Using HSE06@PBE in GPAW, we determine at which share of Se replaced by S the band gap of SiGeSn2Se8 (single layer) comes to 0.90 eV, within 0.04 eV. Before these calculations, the structures had been relaxed with another method, PBE. For this question, results exist at 0, 25, 50, 75 and 100 % only.

The search starts at 75 %, and the value there is 1.20 eV. Since the result is too high and a single run gives no direction, the next calculation is at 100 %. The result is 1.50 eV. Drawing a straight line through the last two points gives about 50 % for the target. The nearest setting we can use is 50 %. It gives 0.99 eV. Going on in the same direction, the next calculation is at 0 %. It gives 0.60 eV. The target lies between the results at 0 % and 50 %, so the next run is at 25 %, between the two. It gives 0.90 eV. Since this lies within the tolerance, the search is finished.